### Tuning the density of HfTiPb2O6 (Fm-3m) by biaxial strain in the (001) plane

At which biaxial strain in the (001) plane does the density of HfTiPb2O6 (Fm-3m) reach 9.780 g/cm³, within 0.030 g/cm³? I answer this question with calculations using LDA in Quantum ESPRESSO. Calculations are available only at the following settings: -1, 0, +1 and +2 %.

The run at 0 %, with which I began, gives 9.696 g/cm³. The value so far is too low. Since stretching a crystal usually lowers its density, I move to −1 %, which gives 9.826 g/cm³. I have to conclude that none of the available settings is within the tolerance. The results for the neighbours −1 % and 0 % bracket the target of 9.780 g/cm³. Of these, −1 % comes closest, giving 9.826 g/cm³. A straight line through the two results would meet the target at roughly −0.6 %.